The question was at which biaxial strain in the (001) plane the volume per atom of NiPtRu2 (P4mm) came to 13.54 Å³, within 0.03 Å³. This was answered by MACE-MPA-0 calculations in MACE 0.3.16. Settings available for the runs: -2.4, -1.2, 0, +1.2 and +2.4 %. Nothing in between could be run.

The series began at 0 %, with a result of 13.70 Å³.

Result too high. Because stretching a crystal usually gives it more volume, the search moved to -1.2 %, which returned 13.54 Å³. This result was close enough to the target of 13.54 Å³, within the tolerance, and the search was finished.